This search looks for the pressure that brings the volume per atom of Zn3Ge2 (P4/mbm) to 16.3 Å³ within 0.2 Å³. All runs use PBE in GPAW 26.7.0. For now, the runs are limited to the settings 0, 4, 8, 12 and 16 GPa.

At 0 GPa, the first result is 18.2 Å³. Our value at this stage is too high, and pressure lowers the volume per atom. The next setting is therefore 8 GPa, with a result of 16.4 Å³. Here the result falls within the tolerance around the target 16.3 Å³, and the search ends.